## Finding a match in band gap among crystals of four elements

I wanted one of 11 crystals of four elements with a band gap of 2.643 eV, within 0.100 eV. The candidates were calculated one by one with WC in Quantum ESPRESSO.

These are the candidates, along with their mean atomic mass, which is already known:

```
candidate	structure	mean atomic mass (u)
Na2TaNbO6	R-3	41.58
SiGeC4N8	P-43m	18.63
CoNiPtRu	Pmmm	103.44
NbWSiC	P3m1	79.21
HfNbMo2C2	P3m1	81.22
Ti2Ta2CN	P3m1	80.61
CaZr2PbO6	Pmm2	52.57
AlGaSbN	P3m1	58.12
BaSrBrN	R3m	79.72
TiGeN2O	Cc	32.90
AlInCu2O4	P2/m	41.61
```

Looking at earlier results for crystals of four elements, those with a higher mean atomic mass tend to have a smaller band gap. I used that to pick candidates.

1. First up: Na2TaNbO6, with a band gap of 2.301 eV.
2. That's below the target. Next is TiGeN2O, whose mean atomic mass is lower at 32.90 u, and it gives 2.576 eV.

This one meets the target of 2.643 eV, so the search ends here after two runs.